At which strain along [100] under uniaxial stress does the uniaxial stress of In2AsP (Pmn2_1) come to 0.399 GPa, within 0.070 GPa? Calculations with PBE in VASP 6.6.1 answer this. Runs can only be set up at the following settings: -1, -0.5, +0.5 and +1 %.

Starting at +1 %, the result is 0.648 GPa.

So far the result is too high, and it is known that more stretching needs more tensile stress. The search therefore continues with +0.5 % and obtains 0.350 GPa.

Since this is within the tolerance, no further runs are needed. In total the search took two runs.

If one interpolates between the runs, 0.399 GPa itself falls at about +0.582 %.